# A screen of films with (110) faces for a chosen ionisation energy

The aim was to identify which of 9 films with (110) faces had an ionisation energy of 7.51 eV within 0.20 eV. Candidates were calculated one after the other with PBE in CP2K. All calculations used structures previously relaxed with LDA.

The following table lists the candidates together with their band gap, taken from earlier calculations.

| candidate | crystal structure | film | band gap (eV) |
|---|---|---|---|
| IrSbS(110) | Pmn2_1 | 12.1 Å | 0.37 |
| ZnSe(110) | zinc blende | 11.8 Å | 1.88 |
| YScAl2N4(110) | – | 8 Å, Y at the surface | 0.30 |
| ZrO2(110) | I4_1/amd | 5.6 Å | 4.09 |
| In2SbAs(110) | – | 9 Å, As at the surface | 0.71 |
| LuScAl2N4(110) | – | 8 Å, Lu at the surface | 0.66 |
| ZrSiO4(110) | I4_1/amd | 4.6 Å | 4.04 |
| GaCuSe2(110) | I-42d | 7.8 Å | 1.21 |
| TiO2(110) | P4_2/mnm | 6.4 Å | 2.47 |

The selection relied on a trend observed earlier for films with (110) faces: where the band gap was larger, the ionisation energy was mostly higher as well.

First, 7.78 eV was obtained for ZrSiO4(110). Since the value exceeded the target, the next candidate was chosen with a smaller band gap. The calculation for TiO2(110) (2.47 eV) yielded 7.46 eV. This value fell within the tolerance, so the crystal was accepted and the search was concluded.